The question here is which pressure brings the maximum zone-centre phonon frequency without LO shift of C11F7 (C2/m) to 2271.93 cm⁻¹ within 3.00 cm⁻¹, and we address it with PET-OMAD-S+D3(BJ) in UPET. Because the runs could be performed only at 0, 2, 4 and 8 GPa, the search for the wanted value is restricted to these settings.

A first calculation at 2 GPa gives 2255.77 cm⁻¹. The value is too low. Because one run cannot indicate the direction, a second one at 4 GPa is needed, and it gives 2271.39 cm⁻¹. This meets the target of 2271.93 cm⁻¹ within the tolerance, and the search stops.